Calculations with r2SCAN in VASP were used to find the biaxial strain in the (001) plane that brings the mean nearest-neighbour distance of CoCu4IrWMo (Amm2) to 2.475 Å within 0.002 Å. The computed settings are restricted to -1, -0.5, 0, +0.5 and +1 %.

Starting at 0 %, the calculation gives 2.486 Å. The result is too high. The side of the next step is fixed by the fact that stretching a crystal usually moves its atoms apart, and the run at −0.5 % gave 2.478 Å. Moving on in the same direction to −1 % gives 2.470 Å. The search ends without a setting within the tolerance. The target of 2.475 Å falls between the results at −1 % and −0.5 %, which are neighbours. Of these, −0.5 % comes closest with 2.478 Å. A linear estimate puts the target at about −0.69 %.